## Finding the biaxial strain in the (0001) plane that gives MgO (R-3m) a chosen minimum direct gap

Which biaxial strain in the (0001) plane gives MgO (R-3m) a minimum direct gap of 3.69 eV within 0.02 eV? Runs with PBEsol in VASP answer this. Runs are possible only at 0, +0.5, +1 and +1.5 %.

At 0 %: 4.05 eV. The first run used the extreme setting, and its value was too high, so only settings on one side remain. Next is +0.5 %, giving 3.93 eV. A straight line through the last two results points to about +1.50 %. The nearest setting, +1.5 %, gives 3.70 eV. The search is complete after three runs, as this result lies within tolerance.